On the biaxial strain in the (0001) plane required for a given maximum zone-centre phonon frequency without LO shift of ZnCdO2 (P3m1)

To find the biaxial strain in the (0001) plane at which ZnCdO2 (P3m1) has a maximum zone-centre phonon frequency without LO shift of 496.0 cm⁻¹ (within 2.0 cm⁻¹), I ran a series of PBE calculations in GPAW 26.7.0. It should be said that the calculations are restricted to 0, +1.5, +3 and +4.5 %.

At 0 %, the calculation gives 508.8 cm⁻¹. With the first run at the end of the available range giving a value that is too high, all remaining settings lie on one side of it. Of these, +1.5 % is tried next and gives 496.0 cm⁻¹. This agrees with 496.0 cm⁻¹ within the tolerance, so no further runs are needed.